### Finding the biaxial strain in the (0001) plane that gives W4SeS7 (R3m) the wanted minimum direct gap

The question here is which biaxial strain in the (0001) plane gives W4SeS7 (R3m) a minimum direct gap of 2.105 eV, within 0.007 eV, and we settled it with HSE06@PBE calculations in GPAW 26.7.0. The crystal structures had been relaxed beforehand with PBE+D3(BJ). Calculations are available only at -1, -0.5, 0, +0.5 and +1 %, so the answer is limited to these settings.

At 0 %, the starting point, the result is 2.068 eV. This is too low, and since one run does not show which way to go, we made a second run at +0.5 %, which gives 2.103 eV. This lies within the tolerance around the target of 2.105 eV, so the search ends after two runs.